### Which of the crystals of the NiAs type has the wanted elastic constant C11

We are looking for an elastic constant C11 of 571.07 GPa, within 20.00 GPa, among 12 crystals of the NiAs type. The elastic constant C11 is calculated for one crystal at a time, with PET-OMat-S in UPET 0.3.1. The table below lists the mean nearest-neighbour distance of each candidate, known from earlier calculations.

```
candidate  mean nearest-neighbour distance (Å)
NbCu                                    2.4801
NiS                                     2.3746
HfSe                                    2.7369
TaN                                     2.2441
AuSi                                    2.6486
ZrSe                                    2.7652
CoAg                                    2.7098
IrPb                                    2.8102
ZnCo                                    2.5709
PtBi                                    2.8525
RhPb                                    2.7840
WN                                      2.2006
```

For crystals of the NiAs type, earlier results show the mean nearest-neighbour distance and the elastic constant C11 mostly moving in opposite directions, so a larger mean nearest-neighbour distance suggests a lower elastic constant C11. That guides our choice. The first candidate is ZrSe. Its elastic constant C11 comes out as 203.16 GPa. This is too low, so a crystal with a smaller mean nearest-neighbour distance is chosen next: TaN, with a mean nearest-neighbour distance of 2.2441 Å. It gives 581.61 GPa. The result is close enough, so the search can stop here with this crystal.